There are 9 crystals that contain gallium. We need one with a density of 10.97 g/cm³ within 0.08 g/cm³. Each candidate is run separately with PET-OMAD-S in UPET.

The search starts from the known mean atomic mass of each crystal, listed here.

```
candidate   structure  mean atomic mass (u)
Ga6As5N          P31m                    67
Ga4AsN3          P3m1                    49
GaIn2Te2Se       P3m1                   106
Hf4ZnGa6Ag       C2/m                   109
GaCuSiSe4         I-4                    68
K2GaBO4         F-43m                    28
Ga2AsP          F-43m                    61
Sc3GaN4         Pm-3m                    33
Sc2GaInN4        Pmm2                    41
```

For crystals that contain gallium, earlier results show a trend: those with a higher mean atomic mass mostly have a higher density. The search uses this.

Run 1 is Ga2AsP. The density comes out at 4.77 g/cm³. Below target. Next candidate: Hf4ZnGa6Ag, whose mean atomic mass is higher at 109 u. Result: 10.94 g/cm³. This is the crystal in question, and the search is done.